The task is to find the biaxial strain in the (11-20) plane at which SiO2 (P6_422) has a volume per atom of 13.48 Å³. A deviation of 0.02 Å³ is allowed. Each run uses PBEsol in the unnamed code. Settings in between cannot be run. The allowed settings are -3.6, -2.4, -1.2 and 0 %.

We begin with 0 %. This gives 13.80 Å³. The result so far is too high. We know that stretching a crystal usually gives it more volume. So the next run uses -2.4 %. It gives 13.48 Å³. The target of 13.48 Å³ is met at -2.4 %, with 13.48 Å³. In total we made two runs.